## A search of films with (100) faces for a given ionisation energy

Task: find which of 9 films with (100) faces has an ionisation energy of 5.39 eV, within 0.10 eV. Ionisation energy is calculated one candidate at a time with r2SCAN in the unnamed plane-wave code. Earlier calculations provide the following band gaps for the candidates.

```
candidate       crystal structure    film  band gap (eV)
HfSnO4(100)                  Cmmm   6.8 Å           2.37
Pb3O4(100)                   Pbam  10.2 Å           1.69
YSc2InN4(100)               I-4m2  11.6 Å           1.33
Mg2SnO4(100)                 Pbam   5.2 Å           2.58
InHO2(100)                 Pmn2_1  11.7 Å           2.16
Y2ScInN4(100)               I-4m2   7.2 Å           1.47
In2BAs3(100)                 Imm2   9.8 Å           0.99
BeAg2SnS4(100)                I-4  14.1 Å           1.69
SrBiIO2(100)                 Cmcm   8.8 Å           1.37
```

Earlier results for films with (100) faces show that those with a larger band gap mostly have a higher ionisation energy. This guides the choice of the next candidate. The search starts with YSc2InN4(100): ionisation energy is 3.81 eV. The value is too low. InHO2(100), whose band gap is larger at 2.16 eV, gives 6.53 eV. The value is too high. Pb3O4(100), whose band gap is smaller at 1.69 eV, gives 6.32 eV. The result is above target. Next is SrBiIO2(100), with a smaller band gap of 1.37 eV, giving 5.75 eV. The search rule, applied to the data collected, narrows the required band gap to between 1.33 eV and 1.37 eV. None of the candidates still untested lies inside these limits. SrBiIO2(100) came closest, with 5.75 eV. The search is therefore stopped without a crystal that meets the target of 5.39 eV.